Determination of the biaxial strain in the (0001) plane at which InAlN2 (P3m1) attains a target maximum zone-centre phonon frequency without LO shift

The question addressed was at which biaxial strain in the (0001) plane the maximum zone-centre phonon frequency without LO shift of InAlN2 (P3m1) attains 702 cm⁻¹, within 1 cm⁻¹. It was answered by PBEsol calculations performed with VASP. For this search, computations are limited to the settings -1, -0.5, 0, +0.5 and +1 %.

The starting point was 0 %, for which 707 cm⁻¹ was found. With the value above the target and only one run available, a second point was required. At -0.5 %, 712 cm⁻¹ was obtained. According to a straight line through the last two runs, the target lies at about +0.50 %. The closest setting available, +0.5 %, gave 702 cm⁻¹. This lies within the tolerance, and the search is ended.

All runs described above are listed in the table below in the order in which they were performed.

```
strain (%)	max. phonon at Γ, no LO shift (cm⁻¹)
0	707
-0.5	712
0.5	702
```